Finding a crystal with the right minimum direct gap among crystals of three elements

Here there are 12 crystals of three elements, and the goal is the one whose minimum direct gap comes to 2.8 eV, within 0.2 eV. Each candidate is calculated separately with HSE06@PBE, using GPAW. The starting point is a set of structures relaxed with r2SCAN, a different method from the one behind these results. The table below gives the mean atomic mass, which we already have for each candidate.

```
candidate  structure  mean atomic mass (u)
AlInP2           R3m                 50.94
Sr2SnS4         Ama2                 60.31
Cd4HgTe5         I-4                128.82
SrGa2Te4        Cccm                105.35
Sn2SeS3         Imm2                 68.76
CaSO4           Cmcm                 22.69
Ga3Sb2P         Imm2                 80.61
Zr3Ge3N8         P-6                 43.12
MgSnO2        P2_1/m                 43.75
Ru4Si3Ge          R3                 70.15
Hf3SiO8         Immm                 57.63
BiSI            Pnma                122.65
```

What guides the choice is a trend in earlier results for crystals of three elements: where the mean atomic mass is higher, the minimum direct gap is mostly smaller.

Our first pick is Cd4HgTe5. It comes out at 1.0 eV. We're below the target, so we pick SrGa2Te4, whose mean atomic mass of 105.35 u is lower. That gives 1.2 eV. The value is too low. The next choice is therefore Ga3Sb2P, which has a lower mean atomic mass of 80.61 u, and its result is 0.8 eV. For Ga3Sb2P the rule of thumb fails, and the result drifts away from the target. So the mean atomic mass isn't everything, and we carry on. Since that is too low, AlInP2, with a lower mean atomic mass of 50.94 u, is next. Result: 2.3 eV. The linear estimate from the last two results is a mean atomic mass of about 41.05 u. Of those left, Zr3Ge3N8 is nearest, with 43.12 u, and it comes out at 2.8 eV. With that result, close to 2.8 eV, this crystal is the one the search was looking for.